Using PBEsol in VASP, we look for the pressure that brings the volume per atom of ZrSnPb2O6 (I4/m) to 13.1 Å³, within 0.1 Å³. We're limited here, because the only settings available for a run are 0, 4, 8 and 16 GPa.

Beginning at 0 GPa, the result is 13.7 Å³. The value so far is too high, and since pressure lowers the volume per atom, the next setting to try is 8 GPa, which gives 13.1 Å³. So we have hit the target of 13.1 Å³ within the tolerance, and it took two runs in total.